The aim was a minimum optical phonon frequency of 177.40 cm⁻¹ for SiGeO4 (Cmmm), with a tolerance of 0.90 cm⁻¹, reached by varying the biaxial strain in the (001) plane. All runs were done in VASP at the PBEsol level. Runs were available for -3, -1.5, 0, +1.5 and +3 %, and only for these.

The search began at 0 %, which gave 181.51 cm⁻¹. A second run was made at +3 %, because the value was too high and one run did not show the direction. This run gave 189.36 cm⁻¹. From the last two runs, a linear estimate placed the target near −1.6 %. Since −1.5 % was the closest available setting, it was used, giving 176.94 cm⁻¹. The search ended here, since the result was within the tolerance.